# Searching crystals that contain lanthanum for a wanted minimum direct gap

Question: which of 14 crystals that contain lanthanum reaches a minimum direct gap of 3.882 eV, to within 0.100 eV? Candidates are run one after another with PW91 in SIESTA 5.4.2. The structures used here come from an earlier relaxation with PBE. The table below gives the known mean atomic mass of each candidate.

```
candidate  structure  mean atomic mass (u)
LaAl2BiO6      P-3m1                  49.8
RbLaZr2O6       Amm2                  50.3
LaScAl2O6      P-3m1                  33.4
La4Ti3O12        R-3                  46.9
LaScGaN3        P3m1                  49.3
LaCuSO        P4/nmm                  62.6
LaLu2YO6          Pm                  67.4
LaSc2AlO6         R3                  35.2
SrLa2SnO6        R32                  58.0
LaLu2AlO6       Amm2                  61.2
LaGaO3          R-3c                  51.3
LaLuAl2O6      I-42m                  46.4
LaAlO3        I4/mcm                  42.8
LaAgSO          P3m1                  73.7
```

In earlier results for crystals that contain lanthanum, the ones with a higher mean atomic mass have mostly had a smaller minimum direct gap. We use this to pick the next candidate.

First up is RbLaZr2O6. Its minimum direct gap comes out at 3.480 eV. That is too low, so next comes a crystal with a lower mean atomic mass: LaLuAl2O6, at 46.4 u. It gives 3.845 eV. This is the crystal the search was after, found after two runs.